Searching films that contain tellurium for a chosen electron affinity

The task: find, among 12 films that contain tellurium, a crystal whose electron affinity comes within 0.050 eV of 3.978 eV. GPAW 26.7.0 computes one candidate after the other with LDA. Before these calculations, PBE relaxes the crystal structures.

Earlier calculations already give the band gap of each candidate, listed below.

\begin{tabular}{lrrr}
\hline
candidate & crystal structure & film & band gap (eV) \\
\hline
Zn3TeSeS(010) & Cm & 6.1 Å & 1.91 \\
Sr3Cd3Ge3Te8S4(100) & – & 13 Å, S at the surface & 0.72 \\
Ge2Sn2Te3Se(010) & Cm & 10.8 Å & 0.59 \\
CdTe(110) & zinc blende & 7.0 Å & 1.31 \\
Mg4Te3Se(11-20) & P3m1 & 11.3 Å & 2.27 \\
ZnTe(11-20) & wurtzite & 4.4 Å & 2.82 \\
ZnCdHgTe3(010) & Imm2 & 4.6 Å & 1.49 \\
ZnCd2Te3(11-20) & P3m1 & 6.9 Å & 1.46 \\
Ge3TeSeS(010) & Cm & 6.0 Å & 0.93 \\
Sr3Cd3Ge3Te8Se4(100) & – & 13 Å, Se at the surface & 0.67 \\
Pb2TeSe(11-20) & R-3m & 9.0 Å & 1.00 \\
MgTe(11-20) & wurtzite & 11.5 Å & 2.44 \\
\hline
\end{tabular}

Earlier results for films that contain tellurium show that those with a larger band gap mostly have a smaller electron affinity. This trend guides the choice of candidates.

1. CdTe(110) goes first, with an electron affinity of 4.205 eV.
2. Since the value lies above the target, we choose ZnCdHgTe3(010) for its larger band gap, 1.49 eV. Its result is 3.985 eV.

With that, the search finds its crystal and ends.